Using PET-OMat-S+D3(BJ) in UPET, we work through 11 germanium-doped crystals that contain selenium, one at a time, in search of a change in volume per atom of −0.5 % within 0.1 %.

The following table shows the distance to the site's neighbours of each candidate, taken from earlier calculations.

```
candidate,crystal structure,defect,mean distance to neighbours (Å)
BiSbSe3,R3m,"Ge-doped, cell of 35 atoms",2.8429
GaIn3Te2Se2,P3m1,"Ge-doped, cell of 32 atoms",2.6914
WSe2,P6_3/mmc,"Ge-doped, cell of 54 atoms",2.5764
MoSe2,P6_3/mmc,"Ge-doped, cell of 24 atoms",2.6079
Ga3InTe2Se2,P3m1,"Ge-doped, cell of 32 atoms",2.5512
GaInTeSe,P3m1,"Ge-doped, cell of 32 atoms",2.6971
MgSe,zinc blende,"Ge-doped, cell of 54 atoms",2.7111
Sb2Se3,Pnma,"Ge-doped, cell of 40 atoms",2.8491
Al3Tl3TeSe5,Cm,"Ge-doped, cell of 36 atoms",2.6601
InBi3Se6,Cm,"Ge-doped, cell of 30 atoms",2.8836
AlGaIn2Se3S,P3m1,"Ge-doped, cell of 32 atoms",2.6059
```

Among germanium-doped crystals that contain selenium, a larger distance to the site's neighbours mostly goes with a smaller change in volume per atom, according to earlier results. The search uses this to pick the next candidate. The first candidate is Ge-doped MgSe, and its change in volume per atom comes out as 0.8 %. We continue with Ge-doped Sb2Se3, whose distance to the site's neighbours is larger at 2.8491 Å, because the last result is too high. This yields −0.5 %. The result matches the target within the tolerance, which identifies this crystal as the one sought.